We are given 11 crystals that contain zinc and wish to find one whose transverse speed of sound lies within 0.1 km/s of 1.6 km/s. The transverse speed of sound is computed for a single candidate at a time, with PET-OMat-S+D3(BJ) in UPET 0.3.1.

Earlier calculations have provided the volume per atom for every candidate. These are collected in the following table.

| candidate | structure | volume per atom (Å³) |
|---|---|---|
| Zn3HgSe4 | P3m1 | 24.3 |
| ZnSe | wurtzite | 22.7 |
| MgZnSe2 | P3m1 | 24.3 |
| Mg3ZnO4 | R-3m | 9.5 |
| Zn2TeSe | P3m1 | 25.5 |
| Zn4Te3Se | P3m1 | 26.8 |
| ZnBeCdHgS4 | Cm | 20.7 |
| Zn3HgS4 | P3m1 | 20.9 |
| ZnCd2Te2Se | P3m1 | 30.4 |
| Mg3ZnTeSe3 | P1 | 26.6 |
| Zn3HgTe4 | P3m1 | 29.9 |

Among crystals that contain zinc, a larger volume per atom has mostly gone with a lower transverse speed of sound in earlier results, and this guides which candidate to try.

The search opens with Zn2TeSe, which gives 2.0 km/s. The result is above the target. The next candidate should have a larger volume per atom, and Zn4Te3Se, at 26.8 Å³, gives 2.0 km/s. Too high, so a larger volume per atom is wanted. We take Zn3HgTe4 (29.9 Å³), which yields 1.7 km/s. This is the crystal we were looking for, so the search ends here.